Target: a density of 6.325 g/cm³ for FeHSe2 (Pnnm), within 0.020 g/cm³. Setting varied: biaxial strain in the (001) plane. Method: PBE in VASP. Values are available at -2, -1, 0, +1 and +2 %. Other settings have no entries.

First run: at 0 %, 6.226 g/cm³. Because stretching a crystal usually lowers its density, a value that is too low calls for a move to -2 %. The run with -2 % gives 6.400 g/cm³. A straight line through the last two runs reaches the target at about -1.1 %. The nearest available setting is -1 %. It gives 6.312 g/cm³. This is within the tolerance. The search ends here.